Finding the right strain along [001] under uniaxial stress for a target density of Ni3PtSi4 (Pm)

The question here: at what strain along [001] under uniaxial stress does the density of Ni3PtSi4 (Pm) reach 7.899 g/cm³, within 0.007 g/cm³? We answer it with PBEsol calculations in the unnamed code. In this set of calculations, runs are possible at -2.4, -1.2, 0, +1.2 and +2.4 % and nowhere in between.

Starting at 0 %, we obtain 7.962 g/cm³. The current value is too high. From physics, stretching a crystal usually lowers its density, so the search moves on to +1.2 %. The result is 7.929 g/cm³.

A straight line through the last two runs reaches the target at about +2.3 %. The nearest available setting is +2.4 %, and it gives 7.899 g/cm³. This lands close enough to 7.899 g/cm³, and we stop.